This page records a search among 12 crystals of three elements for a shear modulus of 179 GPa (tolerance 4 GPa). Each candidate was calculated individually with PBE as implemented in GPAW. The following table lists the mean nearest-neighbour distance of each candidate, taken from earlier calculations.

| candidate | mean nearest-neighbour distance (Å) |
|---|---|
| TaVAl6 (Cmmm) | 2.690 |
| MgSnO3 (cubic perovskite) | 2.174 |
| V2RuW (Heusler) | 2.637 |
| Sn2TeSe (R-3m) | 3.078 |
| Ba4TeSe3 (Pm-3m) | 3.395 |
| Si5PbN8 (R-3m) | 1.873 |
| Ta4GeC3 (P-43m) | 2.164 |
| BaAgBi (P6_3/mmc) | 3.176 |
| NaCuI2 (P4/mmm) | 3.053 |
| Sc3AlSi (Pm-3m) | 2.691 |
| TiWSi2 (P-6m2) | 2.595 |
| YTaO4 (Cmmm) | 2.039 |

In earlier results for crystals of three elements, crystals with a larger mean nearest-neighbour distance have mostly shown a lower shear modulus. This observation is used to choose among the candidates. Starting with Sn2TeSe, the result is 28 GPa. The next candidate is Si5PbN8, selected for its smaller mean nearest-neighbour distance of 1.873 Å, since the previous value was too low. Its result is 180 GPa. This crystal meets the target within the tolerance and is the one sought.